Calculations with PBE in VASP are used to identify which of 11 crystals that contain tantalum reaches a volume per atom of 14.33 Å³, within 0.60 Å³. The candidates are treated one at a time. Each candidate's mean atomic mass is known from the outset and appears in the table below.

| candidate | mean atomic mass (u) |
|---|---|
| Li2ScTaTe4 (P2/m) | 94 |
| Hf2Ta2Cr3Mo5 (P6_3/mmc) | 113 |
| Ta2S5 (Cmmm) | 75 |
| Ta3Cr2WC6 (P3) | 75 |
| Sr2Ta2O7 (Fd-3m) | 59 |
| Li2TaPO6 (P4/m) | 32 |
| TaWMo2As4 (Pmm2) | 107 |
| TiTaNbN3 (P-6m2) | 61 |
| LaCeTa2SeS (P4mm) | 125 |
| Ti2Ta2Ni2C (I-4m2) | 84 |
| Ta2Sn2O7 (Fd-3m) | 65 |

The choice of candidates is guided by a trend seen in earlier results for crystals that contain tantalum, in which a higher mean atomic mass is mostly accompanied by a larger volume per atom.

1. For TiTaNbN3, the first crystal examined, the result is 10.38 Å³.
2. With the value below the target, Ta2S5 is chosen for its higher mean atomic mass of 75 u. Its result is 24.73 Å³.
3. A linear estimate from the last two results gives a mean atomic mass of about 65 u. Ta2Sn2O7 is nearest among those left. Its mean atomic mass is 65 u, and it gives 14.02 Å³.

This is the crystal the search was meant to find, and it took three runs to reach it.